This entry searches 12 crystals of space group I4/mmm for a band gap of 1.1 eV within 0.2 eV. Each candidate is calculated in turn with HSE06 in VASP 6.6.1. Before these calculations, all structures had been relaxed with PBEsol. Each candidate with its known mean atomic mass:

| candidate | mean atomic mass (u) |
|---|---|
| Pb3Te2Se | 159.3 |
| Pb3TeSe2 | 151.2 |
| Ba2SnO4 | 65.3 |
| Sc3AlN4 | 27.2 |
| KAgO | 54.3 |
| Rb2MnF4 | 43.1 |
| La2TeO2 | 87.5 |
| Ba2ZrO4 | 61.4 |
| SnPb4S5 | 110.8 |
| HfAlPd2 | 104.6 |
| Cd3TeSe2 | 103.8 |
| Sc2SeO2 | 40.2 |

Among crystals of space group I4/mmm, a higher mean atomic mass has mostly gone with a smaller band gap in earlier results. The choice of the next candidate relies on this, within crystals of space group I4/mmm only.

Cd3TeSe2 comes first and gives 0.0 eV. Too low: the search moves to a lower mean atomic mass, choosing Ba2SnO4 (65.3 u). The result is 4.4 eV. A straight line through the last two results puts the target at a mean atomic mass of about 94.2 u. La2TeO2 comes nearest among those left (87.5 u) and gives 2.9 eV. The search did not find the wanted crystal. Its mean atomic mass should fall between 87.5 u and 103.8 u, going by the rule followed and the results from three runs. No candidate left untried lies in that interval. The closest result was for Cd3TeSe2, with 0.0 eV.